For NbMo3S8 (Pmm2), we vary the strain along [001] under uniaxial stress and calculate the volume per atom with r2SCAN+D3(BJ) in VASP until it meets 18.156 Å³, within 0.030 Å³. We can run calculations only at 0, +1.5, +3 and +4.5 %.

A first run at +3 % returns 18.499 Å³. The value so far is too high. Since stretching a crystal usually gives it more volume, the search moves to +1.5 %, which gives 18.326 Å³. The last two runs, joined by a straight line, point to roughly 0.0 %. At 0 %, the nearest available setting, the result is 18.152 Å³. The result matches the target of 18.156 Å³ within the tolerance, and the search stops after three runs.